Screening crystals of three elements for a target mean nearest-neighbour distance

Which of 14 crystals of three elements has a mean nearest-neighbour distance of 2.71 Å, within 0.04 Å? The mean nearest-neighbour distance is calculated with CHGNet 0.3.0 in the chgnet package, one candidate at a time. The table below lists the mean atomic mass of each candidate, which is already known.

| candidate | mean atomic mass (u) |
|---|---|
| ZrGaCo2 (Heusler) | 69.70 |
| Sn3Te2Se (P-3m1) | 115.05 |
| NiRuGe2 (Pmn2_1) | 76.26 |
| GdIn5Rh (P4/mmm) | 119.18 |
| InAlSb2 (P3m1) | 96.33 |
| FeCo3Si2 (C2/m) | 48.14 |
| ScBP2 (Amm2) | 29.43 |
| LaSbO3 (R3m) | 61.73 |
| MgSn2O3 (P3m1) | 51.62 |
| HfVSe4 (P4/mmm) | 90.89 |
| MgSnO3 (R-3) | 38.20 |
| AlIn2P3 (P-3m1) | 58.26 |
| Sn3PbS4 (R-3m) | 86.45 |
| MgCr2O4 (spinel) | 27.47 |

The choice is guided by earlier results for crystals of three elements: where the mean atomic mass is higher, the mean nearest-neighbour distance is mostly larger too.

First up: FeCo3Si2, with a mean nearest-neighbour distance of 2.35 Å. Too low. Turning to a higher mean atomic mass, the next candidate is NiRuGe2 (76.26 u), which gives 2.42 Å. That is too low, so a crystal with a higher mean atomic mass is next: InAlSb2, whose mean atomic mass is 96.33 u. It gives 2.75 Å. That matches the target of 2.71 Å, so this is the crystal the search was looking for. Total: three runs.